We want to find the strain along [100] under uniaxial stress at which the density of HfTi3Si2Ge2 (Pm) reaches 6.768 g/cm³, within 0.007 g/cm³. To answer this, we run calculations with PBE in CP2K. We can only run the calculations at -2, -1, 0, +1 and +2 %.

We begin with a run at 0 %, which gives 6.719 g/cm³.

The current value is too low, and stretching a crystal usually lowers its density. The next setting is therefore -2 %. It returns 6.789 g/cm³.

The last two runs suggest, by a straight line, that the target lies at about -1.4 %. We therefore run at -1 %, the closest available choice, and get 6.755 g/cm³.

The search ends here without a setting that works. Between -2 % and -1 % the result crosses 6.768 g/cm³, but both values fall outside the tolerance. Of the two, -1 % comes closest with 6.755 g/cm³. A straight line between them hits the target at roughly -1.4 %.